### Finding the strain along [0001] under uniaxial stress that gives Ta2Mo2CN3 (P3m1) the wanted uniaxial stress

Using PBEsol in VASP, I search for the strain along [0001] under uniaxial stress at which the uniaxial stress of Ta2Mo2CN3 (P3m1) equals 7.62 GPa, within 0.70 GPa. I can only run the calculation at the following settings: -1, -0.5, +0.5 and +1 %.

My first run is at +0.5 %. The result is 3.60 GPa. My result is too low at this point. Since more stretching needs more tensile stress, the next setting should be +1 %. It gives 7.15 GPa. That meets the tolerance, and the search is complete.